This search covers 9 crystals of space group I-42d. The goal is a minimum direct gap of 3.7 eV within 0.1 eV, and candidates are calculated one after another using rSCAN in GPAW 26.7.0. The table below gives the known mean atomic mass of each candidate.

```
candidate  mean atomic mass (u)
GaCuSe2                    72.8
AgGaS2                     60.4
GaCuTe2                    97.1
SiS2                       30.7
GaAuS2                     82.7
GeS2                       45.6
GeSe2                      76.9
LiGaS2                     35.2
GaCuS2                     49.3
```

Among crystals of space group I-42d, a higher mean atomic mass has mostly gone with a smaller minimum direct gap in earlier results, and this guides which candidate to try next.

We start with GaAuS2. It gives 0.3 eV. Since the value is too low, the next choice is SiS2, whose mean atomic mass of 30.7 u is lower. It yields 3.7 eV. That meets the requirement, and this crystal is the one the search was after. The search took two runs.